The pressure at which SrCa5Li3Pt3 (Cm) reaches the target volume per atom

This search looks for the pressure at which the volume per atom of SrCa5Li3Pt3 (Cm) equals 27.78 Å³, with a tolerance of 0.10 Å³. The calculations are done with HSE06 in the unnamed code. No setting other than 0, 0.5, 1 and 2 GPa is available for a run.

At 0 GPa, the starting point, the result is 28.92 Å³. So far the result is too high. It is known that pressure lowers the volume per atom. The search therefore moves to 0.5 GPa, which gives 28.28 Å³. The last two runs, joined by a straight line, meet the target near 0.89 GPa. Of the available settings, 1 GPa is closest. It gives 27.73 Å³. The target was 27.78 Å³. This result is within the tolerance, so no further run is needed.